# Search over shear strain between [010] and [100] for a target maximum zone-centre phonon frequency without LO shift of CoCuAgSn (Pmmm)

The task was to determine at which shear strain between [010] and [100] CoCuAgSn (Pmmm) has a maximum zone-centre phonon frequency without LO shift of 218.08 cm⁻¹ to within 0.70 cm⁻¹. I answered it with PBEsol runs in the unnamed code. Calculations can be carried out at 0, +1.5, +3 and +4.5 % and at no other setting.

The first run, at +4.5 %, gave 232.29 cm⁻¹. Because the first result was too high at the extreme setting, only one side of the range is left to search. I took +3 % next and obtained 224.98 cm⁻¹. A straight line through the last two runs reaches the target at about +1.6 %. The nearest available setting is +1.5 %, which gave 219.76 cm⁻¹. The last step went the right way but not far enough, so I ran 0 % next. It gave 217.87 cm⁻¹. With 217.87 cm⁻¹ at 0 %, the target of 218.08 cm⁻¹ is met after four runs. By interpolation between the runs, the value would equal 218.08 cm⁻¹ at about +0.17 %.